**Target bulk modulus among crystals that contain nitrogen**

This search looked among 9 crystals that contain nitrogen for one with a bulk modulus of 144.71 GPa, within 5.00 GPa, calculating one candidate after another with PBE in the unnamed code. The table below lists the formation energy of each candidate, taken from earlier calculations.

```
candidate	structure	formation energy (eV/atom)
TiMo2N3	P-3m1	-0.7708
Al2GaAsN2	Imm2	-0.6420
Zr3Hf2NbC3N3	P31m	-1.1408
Ti3InN4	Pm-3m	-0.9468
AlGa4InN6	Cm	-0.4818
AlIn2N3	Cmc2_1	-0.3261
ScInN2	R-3m	-0.7440
SiGe3Sn2N8	Pm	0.0261
In3AsN2	I-4m2	0.1640
```

Among crystals that contain nitrogen, earlier results had shown that the bulk modulus was mostly lower where the formation energy was higher. The candidates were picked with this in mind.

The first candidate was SiGe3Sn2N8, with a bulk modulus of 119.74 GPa. Being too low, the result pointed to a lower formation energy. AlIn2N3 (-0.3261 eV/atom) was calculated next and gave 141.64 GPa. Its result matched 144.71 GPa within the tolerance, which made it the crystal looked for.